### Screening of crystals that contain indium for a chosen formation energy

Goal: a formation energy of −0.512 eV/atom (tolerance 0.020 eV/atom) among 13 crystals that contain indium. Method: PBEsol in VASP, one candidate per run.

The table below gives the mean nearest-neighbour distance of each candidate, taken from earlier calculations.

```
candidate             mean nearest-neighbour distance (Å)
Ga2InSb3 (C222_1)                                  2.6793
YAl2Ga4InN8 (Cm)                                   1.9403
ZrHfIn2 (Pmc2_1)                                   2.8406
Ga3In2As4P (I-4m2)                                 2.4869
YGaIn2N4 (Pm)                                      2.0661
Mg2In2HgSi (Pm)                                    2.8003
AlGa4InP6 (Cm)                                     2.3661
InNi2 (P6_3/mmc)                                   2.4967
AlGa3InSbAs4 (Cm)                                  2.4878
In3Sn (Pmmn)                                       3.2543
AlInGe4N2 (P-6m2)                                  2.3716
In4As3P (I2_12_12_1)                               2.5958
Ga5InN6 (P31m)                                     1.9580
```

Among crystals that contain indium, earlier results indicate that a larger mean nearest-neighbour distance usually comes with a higher formation energy. This tells me which candidate to try. Starting candidate: InNi2, result −0.055 eV/atom. To bring the value down, I picked YAl2Ga4InN8, with a smaller mean nearest-neighbour distance (1.9403 Å), and got −0.817 eV/atom. From a straight line through the last two results, the target lies at a mean nearest-neighbour distance of about 2.1630 Å. The run for YGaIn2N4, the nearest remaining candidate at 2.0661 Å, gave −0.521 eV/atom. This is the crystal the search was meant to find, and no further candidates need checking.